# Solving for strain along [100] under uniaxial stress at a prescribed band gap of MgSiN2 (Pna2_1)

Question: at which strain along [100] under uniaxial stress does the band gap of MgSiN2 (Pna2_1) reach 5.41 eV, within 0.01 eV? Answered by calculations with HSE06@PBE in GPAW. All structures were first relaxed with PBE. Runs can be made only at -2, -1, 0, +1 and +2 %.

Run 1 (0 %): 5.35 eV. Since the value is too low and one run cannot show the direction, the next run is at -2 %. It gives 5.46 eV. Estimate (straight line, last two runs): -1.1 %. Available setting closest to it: -1 %, with 5.41 eV. The result lies within the tolerance around the target 5.41 eV. The search stops after three runs.